The aim was to find, among 12 crystals of space group P4/mmm, a crystal with a density of states near the Fermi level of 0.96 states/eV per atom within 0.03 states/eV per atom. Calculations used PBE in CP2K 2026.2, one candidate after another. Before these calculations, the structures were relaxed with PBEsol. The table lists the mean atomic mass of each candidate, which was already known.

| candidate | mean atomic mass (u) |
|---|---|
| Fe5Co3Pt2 | 84.6 |
| TaAlCo2 | 81.4 |
| Sr2Ir2O5 | 71.1 |
| CaFeO2 | 32.0 |
| Ti6AlInC2 | 45.3 |
| TaFePb2O6 | 74.7 |
| TiCo2W | 87.4 |
| MnCo2Ni2W5 | 120.9 |
| Sr2TiMoO6 | 41.5 |
| ZrNbCN | 52.5 |
| SrZrTi2O6 | 37.1 |
| La2ScTiO6 | 46.7 |

For crystals of space group P4/mmm, earlier results show that the density of states near the Fermi level is mostly higher where the mean atomic mass is higher. The search made use of this.

1. The first candidate is Sr2TiMoO6. Its density of states near the Fermi level is 0.24 states/eV per atom.
2. To raise the result, we chose MnCo2Ni2W5, whose mean atomic mass is higher (120.9 u). This gives 1.15 states/eV per atom.
3. To lower the result, we chose TiCo2W, whose mean atomic mass is lower (87.4 u). This gives 0.97 states/eV per atom.

This crystal meets the target of 0.96 states/eV per atom, and the search ends.